The target is a mean nearest-neighbour distance of 1.9492 Å ± 0.0009 Å for Al3Ga4InN8 (Cm). The strain along [001] under uniaxial stress is varied and each setting is evaluated with PBE in VASP. Calculations are available only at the following settings: 0, +1, +2 and +3 %.

The search starts at 0 %, giving 1.9423 Å. It is known that stretching a crystal usually moves its atoms apart. As the value so far is too low, the search moves to +2 %, which gives 1.9513 Å. The target lies between the results at 0 % and +2 %. So the next run is at +1 %, between them. It gives 1.9468 Å. The search terminates with no qualifying setting. Between the neighbouring settings +1 % and +2 % the result crosses the target of 1.9492 Å, but both values miss it by more than the tolerance. +2 % comes closest with 1.9513 Å, and linear interpolation locates the target at roughly +1.5 %.